## Screening of crystals of space group F-43m that contain palladium for a prescribed maximum zone-centre phonon frequency without LO shift

The search covers 10 crystals of space group F-43m that contain palladium, with a target maximum zone-centre phonon frequency without LO shift of 211 cm⁻¹ and a tolerance of 9 cm⁻¹. Calculations are made with MACE-MPA-0 in MACE 0.3.16, one candidate at a time. Values of mean nearest-neighbour distance already calculated for the candidates are collected in the following table.

```
candidate  mean nearest-neighbour distance (Å)
Li2GaPd                                   2.64
Li2InPd                                   2.78
InAgPdRe                                  2.81
Sc2InPd                                   2.94
LuZnAlPd                                  2.84
Ni2PdSn                                   2.65
InFeAgPd                                  2.80
LiInAgPd                                  2.81
InCd2Pd                                   2.96
Li2AlPd                                   2.64
```

For crystals of space group F-43m that contain palladium, earlier calculations indicate that the maximum zone-centre phonon frequency without LO shift is mostly lower where the mean nearest-neighbour distance is larger. Candidates are selected with this in mind.

For LiInAgPd, the first candidate, the maximum zone-centre phonon frequency without LO shift comes out as 303 cm⁻¹. Since the value is too high, Sc2InPd is calculated next for its larger mean nearest-neighbour distance of 2.94 Å. The result is 209 cm⁻¹. With two runs made in total, this crystal is identified as the one sought.